Which of these 14 crystals that contain chlorine has an effective electron mass of 0.321 mₑ, within 0.010 mₑ? I calculated the effective electron mass one candidate at a time with PBEsol+D3(BJ) in SIESTA.

Earlier calculations give the band gap of every candidate, listed below.

```
candidate               band gap (eV)
ZnCdCl4 (C2/m)                  3.818
Mg2BrCl3 (P-6m2)                2.719
Zn2BrCl3 (P-6m2)                0.714
CsRbTl2BrCl5 (Imm2)             0.345
Rb2LiBiCl6 (P4/mmm)             1.123
Cd2BrCl3 (P-6m2)                0.836
Cd3Br2Cl2F2 (Fmmm)              2.270
Cs2LiBiCl6 (P4/mmm)             0.930
K2LiBiCl6 (P4/mmm)              1.343
Cd3Cl4F2 (I4/mmm)               2.505
Cd3BrCl3F2 (Fmm2)               2.586
Rb2Tl2BrCl5 (I4mm)              0.430
LiBiBr2Cl2 (Cmmm)               2.475
Cs2NaLaBr4Cl2 (I4/mmm)          4.278
```

For crystals that contain chlorine, previous results show the effective electron mass is mostly larger where the band gap is larger. We use this to pick the next candidate.

1. Rb2LiBiCl6 goes first and comes out at 0.202 mₑ.
2. That's too low, so next is a crystal with a larger band gap: K2LiBiCl6, at 1.343 eV. It gives 0.196 mₑ.
3. With K2LiBiCl6, the result moved off target despite its band gap. The search goes on. As the value falls short of the target, the next candidate should have a larger band gap. This is Cd3Br2Cl2F2, at 2.270 eV, which gives 0.287 mₑ.
4. The last two results, joined by a straight line, point to a band gap of about 2.616 eV. Among the candidates left, Cd3BrCl3F2 is nearest, with 2.586 eV, and gives 0.311 mₑ.

That is the one. Finished after four runs.